The aim was to identify, among 16 crystals that contain tin, a crystal whose band gap equals 3.875 eV to within 0.200 eV. Calculations at the LDA level were run with the unnamed code for one candidate at a time.

For each candidate, the mean nearest-neighbour distance was determined in earlier calculations. These values are listed in the following table.

| candidate | structure | mean nearest-neighbour distance (Å) |
|---|---|---|
| SnPb3Se4 | Pm-3m | 3.00 |
| SiSn2C | R3m | 2.13 |
| Ti4Fe8SnC3 | Pm-3m | 2.32 |
| Si2Sn3C | I-4m2 | 2.41 |
| SrCaHf4Sn2O12 | I4/mmm | 2.16 |
| Si11Sn | R3 | 2.35 |
| Tl4GeSnF12 | P-3m1 | 2.09 |
| ZnSnO2 | P4mm | 2.03 |
| HfSnO4 | F-43m | 1.91 |
| SnO2 | rutile | 2.04 |
| MoSn2 | P6_222 | 2.86 |
| SnO2 | P4_2/nmc | 2.02 |
| TaSnS4 | P2/m | 2.46 |
| Sr2HfSnO6 | C2/m | 2.13 |
| ReSnS4 | P-6m2 | 2.47 |
| CaCoNiSn2 | I-4m2 | 2.62 |

In earlier results for crystals that contain tin, candidates with a larger mean nearest-neighbour distance mostly showed a smaller band gap. The search is directed accordingly.

The first candidate was SnPb3Se4, for which a band gap of 0.000 eV was obtained. A result below the target was obtained, so SrCaHf4Sn2O12 was selected, having a smaller mean nearest-neighbour distance of 2.16 Å. The calculation gave 2.779 eV. The value falls short of the target. Accordingly, HfSnO4, whose mean nearest-neighbour distance is smaller at 1.91 Å, was calculated next and yielded 3.809 eV. The target of 3.875 eV is thus met within the tolerance, and the search is concluded after three runs.